Calculations with PET-OMat-S in UPET were used to find the pressure that brings the lattice parameter b of Si2GeN4 (Pm) to 2.944 Å within 0.003 Å. Within this data set, the setting takes the values 0, 5, 10 and 15 GPa only.

At 0 GPa, the first calculation yields 2.985 Å. Because pressure usually shortens the lattice parameters and the present value is too high, setting 10 GPa was taken next. It gave 2.945 Å. This meets the target within the tolerance, so the search terminates.